**Identification among crystals that contain zirconium of a crystal with a given bulk modulus**

The question addressed here is which of 10 crystals that contain zirconium reaches a bulk modulus of 266 GPa, with a tolerance of 5 GPa. It is answered by calculating the bulk modulus with PET-MAD-S 1.6 in UPET, candidate by candidate.

The table below shows the mean nearest-neighbour distance of each candidate, as obtained in earlier calculations.

```
candidate      structure  mean nearest-neighbour distance (Å)
ZrNbCN              P3m1                                2.255
Zr3HfSi4              Pm                                2.579
ZrTiSiGe              Pm                                2.582
Zr2Hf2NbC3N2        Imm2                                2.277
ZrTiSi2Ge2            C2                                2.636
ZrTa2Mo3C6          P2/m                                2.181
ZrHf3N4             Cmmm                                2.259
ZrTi2NbSi6Ge2       C222                                2.587
ZrTaSi2           Pmc2_1                                2.522
ZrHf2Ti2N5        I4/mmm                                2.188
```

Earlier results for crystals that contain zirconium show that those with a larger mean nearest-neighbour distance mostly have a lower bulk modulus. This trend guides the choice of the next candidate. The initial calculation, for ZrTiSiGe, returns 126 GPa. This lies below the target. With its smaller mean nearest-neighbour distance of 2.181 Å, ZrTa2Mo3C6 is calculated next and gives 268 GPa. With this result inside the tolerance, the crystal sought has been found after two runs.